The aim here is to find, among 10 point defects in crystals that contain oxygen, one with a change in volume per atom of 1.62 % to within 0.10 %. Each candidate is calculated in turn using HSE06 in the unnamed code. From earlier calculations, we have the following values of distance to the site's neighbours for the candidates.

| candidate | crystal structure | defect | mean distance to neighbours (Å) |
|---|---|---|---|
| Li7TaO6 | R3 | Se-doped, cell of 56 atoms | 2.38 |
| ZnSiO3 | R-3 | 12.5% Sn | 2.02 |
| TiO2 | Pnma | W-doped, cell of 24 atoms | 2.01 |
| Ba2LaTaO6 | R-3 | N-doped, cell of 30 atoms | 2.08 |
| Ti4O5 | I4/m | W-doped, cell of 36 atoms | 2.12 |
| HfNb3O6 | R-3 | Br-doped, cell of 40 atoms | 2.64 |
| NiO | R-3m | Si-doped, cell of 64 atoms | 2.19 |
| ZrO2 | P2_1/c | Na-doped, cell of 24 atoms | 2.31 |
| CdO | rock salt | As-doped, cell of 32 atoms | 2.57 |
| Sr2SnO4 | Cmce | V-doped, cell of 28 atoms | 1.94 |

Among point defects in crystals that contain oxygen, earlier results indicate that the distance to the site's neighbours and the change in volume per atom tend to rise together. This is used to guide the choice.

Our first calculation, for As-doped CdO, yields 4.57 %. Since the result is above the target, the next candidate should have a smaller distance to the site's neighbours. We pick Na-doped ZrO2 (2.31 Å), which gives 1.94 %. That is too high, so we turn to a crystal with a smaller distance to the site's neighbours: Si-doped NiO, whose distance to the site's neighbours is 2.19 Å. It gives 1.64 %. That settles it: this is the crystal the search set out to find.